### Finding the biaxial strain in the (100) plane that gives SnSiO4 (P2) a chosen in-plane stress

The target is an in-plane stress of 1.265 GPa for SnSiO4 (P2), with a tolerance of 0.100 GPa. Runs with PBEsol in VASP 6.6.1 are made at different values of the biaxial strain in the (100) plane until it is met. No settings other than -2.4, -1.2, +1.2 and +2.4 % can be run.

The initial run is made at +1.2 % and gives 0.613 GPa.

Because more stretching needs more tensile stress, the search can respond to a value that is too low in a definite way. It continues with +2.4 %. That run gives 1.255 GPa. This result is within the tolerance. No further run is needed.